The aim is the strain along [11-20] under uniaxial stress at which the band gap of AlAs (wurtzite) comes to 1.58 eV, within 0.02 eV. The runs use PW91 in PySCF. All calculations use structures previously relaxed with PBEsol. The accessible settings are limited to -3.6, -2.4, -1.2 and 0 %.

The search starts at 0 %, which gives 1.79 eV.

An extreme setting was tried first and returned a value above the target. The search continues on the one side left, with -1.2 %, which gives 1.69 eV.

By a linear estimate the target lies at about -2.5 %. The run at -2.4 %, the nearest setting, gives 1.57 eV.

This is within the tolerance, so the search ends.